## The mean nearest-neighbour distance of Ag (fcc) as a function of thickness of a film with (001) faces

We look for the thickness of a film with (001) faces that brings the mean nearest-neighbour distance of Ag (fcc) to 2.842 Å, to within 0.001 Å, calculating with PBEsol in VASP 6.6.1. Only the settings 4.1, 6.1, 8.1 and 10.1 Å were available for the calculations.

The first run, at 6.1 Å, gives 2.838 Å. The value is below the target. With only one run we cannot tell which direction helps, so we try 4.1 Å as well, which gives 2.825 Å. Since the result moved away from the target, we try the other side at 10.1 Å. The result is 2.841 Å. The result is within the tolerance, so the search is complete after three runs in total.